**Selection from crystals of space group Amm2 by longitudinal speed of sound**

Among 13 crystals of space group Amm2, a crystal with a longitudinal speed of sound of 7.315 km/s within 0.100 km/s is sought. The candidates are calculated one after another with rigid-ion Morse in LAMMPS. As a starting point, the mean nearest-neighbour distance of each candidate, as determined in earlier calculations, is shown below.

| candidate | mean nearest-neighbour distance (Å) |
|---|---|
| Li8SiGeO8 | 1.809 |
| BaSiO3 | 1.851 |
| MgGeSnO5 | 1.910 |
| BaCaZr2O6 | 2.205 |
| MgZnSn4O10 | 1.993 |
| BaSrZn2O4 | 2.135 |
| Ba3SrZr2O8 | 2.249 |
| CaZn3O4 | 2.001 |
| ZrTiAl4O10 | 1.835 |
| MgZnGe4O10 | 1.824 |
| BaCaSn2O6 | 2.173 |
| Sr2ZrSnO6 | 2.214 |
| Ba3SrSn2O8 | 2.224 |

Among crystals of space group Amm2, a larger mean nearest-neighbour distance has been found in earlier results to go mostly with a lower longitudinal speed of sound, and the selection was guided accordingly.

The first crystal examined is MgZnSn4O10, and its longitudinal speed of sound is 6.454 km/s. The result lies below the target. Accordingly, ZrTiAl4O10, whose mean nearest-neighbour distance of 1.835 Å is smaller, is calculated next and gives 8.830 km/s. Linear estimation based on the previous two results points to a mean nearest-neighbour distance of about 1.936 Å. Accordingly, MgGeSnO5, with 1.910 Å, is calculated next, giving 7.260 km/s. This crystal is therefore the one that was sought, and the search was concluded after three runs.